The question was at which share of S replaced by Se the maximum gap near the Fermi level of SiS2 (CdI2 type) reached 1.20 eV, within 0.01 eV. We answered it with rVV10 calculations in VASP 6.6.1. The available settings were 0, 2.08, 3.12 and 5.56 %. No others could be used.

The first run was at 0 %. It gave 1.30 eV.

The first run sat at the edge of the available settings, and its value came out too high. That left one side to search. 3.12 % came next and gave 1.20 eV. This lay within the tolerance of the target, so we stopped.